Among 12 crystals of space group R-3m, I looked for one with an electronic permittivity of 1.761 to within 0.200. The calculations were done with PBE in Quantum ESPRESSO 7.5, one candidate at a time. We already have the minimum direct gap of each candidate from earlier calculations. I have listed them here:

```
candidate,minimum direct gap (eV)
MgGeN2,2.68
LiHF2,8.24
NaScF4,6.18
YAlN2,2.14
NaAgCl2,2.57
MgSiN2,4.99
Sr2NF,1.60
Ca2PI,1.95
CsNaCl2,4.60
MgCN2,4.64
NaInO2,1.99
LiScF4,6.06
```

The choice was guided by earlier results for crystals of space group R-3m, where those with a larger minimum direct gap mostly had a lower electronic permittivity. Starting with NaAgCl2, the result was 3.365. That is too high, so the next candidate has a larger minimum direct gap: CsNaCl2, with 4.60 eV. It gave 2.518. Drawing a straight line through the last two results, the target should lie near a minimum direct gap of 6.41 eV. The closest remaining candidate is NaScF4 (6.18 eV), which gave 2.366. Since the result is above the target, I moved to a larger minimum direct gap and took LiHF2 (8.24 eV), which gave 1.893. That matches the target of 1.761 within the tolerance, so this is the crystal I was looking for. It took four runs to find it.